The task is to find the strain along [100] under uniaxial stress at which Ba2LaNbO6 (C2/m) has a volume per atom of 16.023 Å³, within 0.010 Å³. The runs use PET-MAD-S 1.6 in UPET. Runs can be done only at -2, -1, 0, +1 and +2 %.

At +1 %, the first run gives 16.226 Å³. So far the result is too high, and stretching a crystal usually gives it more volume. This points to 0 % as the next setting. It gives 16.160 Å³. The straight line through the last two points meets the target near -2.1 %. Next, then, is -2 %, with 16.029 Å³. Since this lies within the tolerance of the target value, no further runs are needed.